Task: among 14 point defects in crystals that contain titanium, find one with a defect formation energy of 4.6 eV, within 0.2 eV. I compute one candidate at a time, using r2SCAN+rVV10 in the unnamed plane-wave code.

The outward shift of the neighbours of every candidate is already known from earlier calculations. I list them here.

```
candidate      crystal structure                                                                      defect  mean outward shift of neighbours (Å)
Zr2HfTiO8                   C222                         O vacancy (next to 1 Ti and 2 Zr), cell of 35 atoms                                -0.020
TiAl2NiCu4                  Pmmm                                         Ni-on-Ti antisite, cell of 32 atoms                                -0.034
ZrTi2Pb3O9                    Cm                           Zr-on-Pb antisite (5-fold site), cell of 30 atoms                                -0.157
TiSnS4                     P-3m1                                                Ti vacancy, cell of 23 atoms                                 0.075
PbTiO3                      P4mm  Pb-on-Ti antisite, +2% biaxial strain in the (001) plane, cell of 40 atoms                                 0.127
ZrHfTi2W8                   P3m1            W-on-Ti antisite (next to 3 Ti, 12 W and 1 Zr), cell of 36 atoms                                -0.004
TiCoSb              half-Heusler                                                Ti vacancy, cell of 23 atoms                                 0.003
TiAl6Mo                     C2/m                  Al vacancy (next to 8 Al, 2 Mo and 2 Ti), cell of 23 atoms                                -0.020
TiNbAl6                     C2/m                  Al vacancy (next to 8 Al, 3 Nb and 1 Ti), cell of 23 atoms                                -0.039
ZrTi3O8                     P2/m                                   O vacancy (site 2 of 4), cell of 47 atoms                                 0.284
ZrTiPb2O6                   P4mm                                  O vacancy (next to 1 Ti), cell of 29 atoms                                 0.470
Ti2Al2NiCu2Ir              P-4m2                                         Al-on-Ir antisite, cell of 32 atoms                                 0.060
TiCrC2                      R-3m                                                Cr vacancy, cell of 27 atoms                                 0.028
Ti2CoNi2Si4                 P3m1                        Ni vacancy (next to 5 Si and 3 Ti), cell of 35 atoms                                -0.056
```

I rely on a trend seen in earlier results for point defects in crystals that contain titanium: a larger outward shift of the neighbours usually means a higher defect formation energy.

I begin with the Zr-on-Pb antisite in ZrTi2Pb3O9 and get a defect formation energy of -2.1 eV. That is below the target. Next is the O vacancy in ZrTi3O8, with a larger outward shift of the neighbours of 0.284 Å. Result: 5.3 eV. Too high. Moving to a smaller outward shift of the neighbours, the next choice is the Pb-on-Ti antisite in PbTiO3 (0.127 Å), which yields 7.8 eV. The result for the Pb-on-Ti antisite in PbTiO3 moved away from the target, against the rule of thumb. So the outward shift of the neighbours is not all that counts. I continue. As the result exceeds the target, we turned to a crystal with a smaller outward shift of the neighbours, namely the Ni vacancy in Ti2CoNi2Si4 (-0.056 Å), which yields 2.2 eV. A linear estimate gives an outward shift of the neighbours of about 0.022 Å. Among the remaining candidates, the Cr vacancy in TiCrC2 is closest with 0.028 Å. It gives 4.6 eV. This crystal meets the target. Done after five runs.